We search 10 silicon vacancies for one with a defect formation energy of 3.330 eV. A deviation of up to 0.400 eV is accepted. Each candidate is calculated in turn with PBE in VASP 6.6.1.

We already have the outward shift of the neighbours of each candidate from earlier calculations. The values are as follows.

| candidate | crystal structure | defect | mean outward shift of neighbours (Å) |
|---|---|---|---|
| TiTaSi2 | R-3m | Si vacancy, cell of 27 atoms | 0.03 |
| Si2GeN4 | Imma | Si vacancy (6-fold site), cell of 27 atoms | 0.37 |
| Ti3NbSi4 | Pmmm | Si vacancy (site 1 of 2), cell of 31 atoms | −0.03 |
| HfPtSi | half-Heusler | Si vacancy, cell of 23 atoms | 0.07 |
| NbW2Si6 | C2/m | Si vacancy (next to 5 Si and 5 W), cell of 26 atoms | −0.02 |
| SiC | R3m | Si vacancy (site 5 of 5), cell of 39 atoms | 0.26 |
| VInSi2O8 | I-4m2 | Si vacancy (site 1 of 2), cell of 35 atoms | 0.24 |
| PdPt3Si4 | Pm | Si vacancy (site 2 of 4), cell of 31 atoms | 0.00 |
| Si2C | Imm2 | Si vacancy (next to 4 Si), cell of 29 atoms | −0.18 |
| Lu2Si2O7 | C2/m | Si vacancy, cell of 32 atoms | 0.14 |

Among silicon vacancies, a larger outward shift of the neighbours mostly goes with a higher defect formation energy. Earlier results show this. We use it to choose the next candidate.

The search begins with the Si vacancy in PdPt3Si4, which gives 0.525 eV. This is below the target. A larger outward shift of the neighbours should help. The Si vacancy in Lu2Si2O7 has an outward shift of the neighbours of 0.14 Å, and its result is 15.538 eV. A straight line through the last two results puts the target at an outward shift of the neighbours of about 0.03 Å. Among the remaining candidates, the Si vacancy in TiTaSi2 comes nearest, at 0.03 Å. It gives 1.404 eV. Drawing a straight line through the two latest results gives an outward shift of the neighbours of about 0.04 Å. The nearest candidate left is the Si vacancy in HfPtSi, with an outward shift of the neighbours of 0.07 Å. Its result is 3.449 eV. This is within the tolerance of the target. This crystal is the one we were looking for.